To see where the lattice parameter c of KIn9Co2 (P6/mmm) comes to 4.233 Å within 0.003 Å, I varied the pressure and calculated each case with r2SCAN in the unnamed plane-wave code. Of all the settings, only 0, 0.5, 1 and 2 GPa are open to me for runs.

At 1 GPa, the first result was 4.206 Å. The value so far was too low. Since pressure usually shortens the lattice parameters, I knew which side to go to, and the next run at 0 GPa gave 4.234 Å. This meets the target of 4.233 Å within the tolerance, and I ended the search after two runs. Exactly 4.233 Å should be reached near 0.036 GPa, interpolating between the results.